**Finding the pressure at which NbRu3O8 (Cmmm) has the desired lattice parameter a**

For NbRu3O8 (Cmmm), the pressure is sought at which the lattice parameter a equals 6.6598 Å to within 0.0020 Å. The calculations use PBE in GPAW 26.7.0. Only the settings 0, 2, 4 and 6 GPa are available for runs.

The search begins at 6 GPa, with a result of 6.6302 Å.

The value obtained is too low. Physically, pressure usually shortens the lattice parameters. The search accordingly proceeds to 4 GPa, with a result of 6.6449 Å.

Drawing a straight line through the last two results places the target at about 2.0 GPa. The run is made at 2 GPa, the nearest setting, and gives 6.6600 Å.

This is within the tolerance, and the search ends here.

The table below records each run in the order performed.

| pressure (GPa) | a (Å) |
|---|---|
| 6 | 6.6302 |
| 4 | 6.6449 |
| 2 | 6.6600 |